Among 11 crystals of space group P-43m that contain oxygen, I looked for one with a lattice parameter a of 4.78 Å (within 0.04 Å), calculating candidates one by one with SevenNet-l3i5 in SevenNet 0.13.0.

The mean atomic mass is already known for all candidates:

| candidate | mean atomic mass (u) |
|---|---|
| MgZn3O4 | 35.6 |
| CaZn3O4 | 37.5 |
| Hf3SnO8 | 65.2 |
| Zn4Se3O | 64.3 |
| Hf4H7O | 61.4 |
| Zn3CdO4 | 46.6 |
| Zn4S3O | 46.7 |
| Hf3TiO8 | 59.3 |
| Zn4Te3O | 82.5 |
| ZrHf3O8 | 62.9 |
| NaAgO | 49.0 |

The choice of the next candidate is guided by earlier results for crystals of space group P-43m that contain oxygen, in which a higher mean atomic mass mostly coincided with a larger lattice parameter a.

1. The calculation for Zn4Se3O, the first candidate, gives 5.47 Å.
2. The value is too high. Moving to a lower mean atomic mass, the next candidate was CaZn3O4, with 37.5 u, and it gave 4.77 Å.

This crystal is therefore the one that was sought.